You wanted to know what strain along [100] under uniaxial stress brings the mean nearest-neighbour distance of Ni3Cu3Sn2 (Pm) to 2.5711 Å, give or take 0.0020 Å. I ran MACE-MPA-0 calculations in MACE to find out. The calculations can only be run at -3, -2, -1 and 0 %.

The first run, at 0 %, gave 2.5754 Å. So far the value had come out too high. As stretching a crystal usually moves its atoms apart, the sensible next step was -1 %, and that run gave 2.5676 Å. None of the available settings gets within the tolerance. The target of 2.5711 Å sits between the results for -1 % and 0 %, adjacent settings, and the better of them is -1 % with 2.5676 Å. A linear interpolation suggests the target would be reached at about -0.6 %.